### Finding the pressure that gives Li3Ni3AgO8 (R-3m) a target density

Using PET-OMat-S in UPET, the pressure was adjusted from run to run to bring the density of Li3Ni3AgO8 (R-3m) to 5.32 g/cm³, within 0.03 g/cm³. The available settings are limited to 0, 5, 10 and 15 GPa.

The first run, at 0 GPa, gives 4.89 g/cm³. The value so far is too low. Since pressure raises the density, the next run used 10 GPa, which gave 5.33 g/cm³.

This is within the tolerance of the target, so the search ends here. An interpolation between the calculated points places exactly 5.32 g/cm³ at about 9.77 GPa.